For Cu3Ag3Sn2 (Amm2), we seek the biaxial strain in the (010) plane that yields a strain normal to the plane of -2.302 % to within 0.300 %, by means of PBE calculations in VASP. The settings considered here are limited to -2, -1, +1 and +2 %.

The first calculation, at +1 %, gives -1.330 %.
The present value is too high. Because a crystal that is stretched in a plane usually gets thinner across it, the appropriate next setting is +2 %, and this yields -2.378 %.
As this matches -2.302 % within the tolerance, the procedure is complete after two runs.
The interpolated setting for exactly -2.302 % is approximately +1.93 %.